## Finding the thickness of a film with (100) faces that gives Zr2Au (I4/mmm) the wanted work function

This entry tracks the search for the thickness of a film with (100) faces that brings the work function of Zr2Au (I4/mmm) to 3.70 eV, within 0.01 eV, using rev-vdW-DF2 calculations in CP2K 2026.2. The structures used here come from an earlier relaxation with PBE. The available runs cover 5, 6.6, 8.3 and 9.9 Å, and nothing in between or beyond.

The search begins at 5 Å, with a result of 3.88 eV. An extreme setting was tried first. The value there is too high. Only one direction is left open. Setting 8.3 Å is run next. It yields 3.70 eV. It is within the tolerance, so the search is done after two runs.